The task is to find, among 8 crystals of four elements, a crystal whose mean nearest-neighbour distance is 2.46 Å, allowing a deviation of 0.02 Å. We calculate the candidates one after another with PBE in CP2K. For every candidate the mean atomic mass is already known, as listed in the following table.

```
candidate    structure  mean atomic mass (u)
BaZrAg2O4         C2/m                  63.5
NiIrSiGe            Pm                  87.9
TiSnPb2O6        Fm-3m                  67.7
InGaZnO4           R3m                  44.8
Y4AlGaSb6           Pm                  98.6
Sc2ZrAs2Se2       Pmmm                  69.8
AlCuMo2S8           P2                  44.9
SrZrSeO2        P4/mmm                  58.0
```

To choose among the candidates, we can draw on earlier results for crystals of four elements. In these, crystals with a higher mean atomic mass mostly have a larger mean nearest-neighbour distance. A first calculation is made for BaZrAg2O4. The result is 2.15 Å. The result lies below the target. We therefore turn to NiIrSiGe, which has a higher mean atomic mass of 87.9 u, and obtain 2.39 Å. The last two results define a straight line, which reaches the target at a mean atomic mass of approximately 95.0 u. The remaining candidate nearest to this is Y4AlGaSb6, with 98.6 u, and it gives 2.88 Å. After three runs, the search can be brought to a close. The results so far, read together with the guiding rule, place the mean atomic mass of the wanted crystal between 87.9 u and 98.6 u. None of the candidates not yet tried lies in this interval. The nearest value obtained was that of NiIrSiGe, at 2.39 Å.